A crystal with a maximum zone-centre phonon frequency without LO shift of 216.82 cm⁻¹, within 20.00 cm⁻¹, was searched for among 9 crystals of space group I-4m2 that contain germanium. To this end, the maximum zone-centre phonon frequency without LO shift was computed with UPET 0.3.1, using PET-OMAD-S, for one candidate at a time.

For each candidate, the mean nearest-neighbour distance obtained in earlier calculations is summarized in the table below.

| candidate | mean nearest-neighbour distance (Å) |
|---|---|
| SrCuAuGe2 | 2.6934 |
| GaGeSbTe4 | 2.8748 |
| Ga2GeTe4 | 2.7371 |
| GaGeSbS4 | 2.5509 |
| GeBiAsTe4 | 2.9288 |
| GaGeSbSe4 | 2.5927 |
| Si5Ge3C2 | 2.1616 |
| Si2Ge2SnC | 2.2394 |
| Si4Ge5Pb | 2.4386 |

Among crystals of space group I-4m2 that contain germanium, a larger mean nearest-neighbour distance has been found in earlier results to go mostly with a lower maximum zone-centre phonon frequency without LO shift, and the selection was guided accordingly. For Si5Ge3C2, the first candidate, the maximum zone-centre phonon frequency without LO shift was calculated as 612.52 cm⁻¹. The value being above the target, the next candidate was Ga2GeTe4, which has a larger mean nearest-neighbour distance (2.7371 Å). It gave 191.97 cm⁻¹. According to a linear estimate, the target corresponded to a mean nearest-neighbour distance of about 2.7031 Å. The next candidate was SrCuAuGe2 (2.6934 Å), which gave 211.88 cm⁻¹. This crystal is therefore the one that was sought, and the search was ended.